Objective: one of 11 crystals that contain scandium with a degree of spin polarisation near the Fermi level of 96.0 %, to within 3.0 %. Method: PBEsol in GPAW, one candidate per run. All structures had been relaxed with PBE prior to these calculations.

For guidance, the already known mean atomic mass of the candidates is tabulated below.

```json
[
  {"candidate": "ScTi2AlO6", "structure": "P4/mmm", "mean atomic mass (u)": 26.37},
  {"candidate": "RbScFeN2", "structure": "P-4m2", "mean atomic mass (u)": 42.86},
  {"candidate": "ScNi5", "structure": "P6/mmm", "mean atomic mass (u)": 56.40},
  {"candidate": "YScTi2O6", "structure": "P3m1", "mean atomic mass (u)": 32.56},
  {"candidate": "Sc2AlRuO6", "structure": "R3", "mean atomic mass (u)": 31.40},
  {"candidate": "RbScCuN2", "structure": "P-4m2", "mean atomic mass (u)": 44.40},
  {"candidate": "Sc3V3Tl2C2", "structure": "P-4m2", "mean atomic mass (u)": 72.05},
  {"candidate": "ScRuBi2O6", "structure": "R3", "mean atomic mass (u)": 66.00},
  {"candidate": "ScFe5", "structure": "P6/mmm", "mean atomic mass (u)": 54.03},
  {"candidate": "ScFe2RuO6", "structure": "R3", "mean atomic mass (u)": 35.37},
  {"candidate": "ScCo2", "structure": "cubic Laves", "mean atomic mass (u)": 54.27}
]
```

The selection is guided by earlier results for crystals that contain scandium: in these, the degree of spin polarisation near the Fermi level mostly falls as the mean atomic mass rises.

Initial candidate: ScFe2RuO6, with 81.0 %. The last value lies below the target. Moving to a lower mean atomic mass, Sc2AlRuO6 (31.40 u) is calculated, and 94.3 % is obtained. With this result, the crystal matching the target of 96.0 % is found.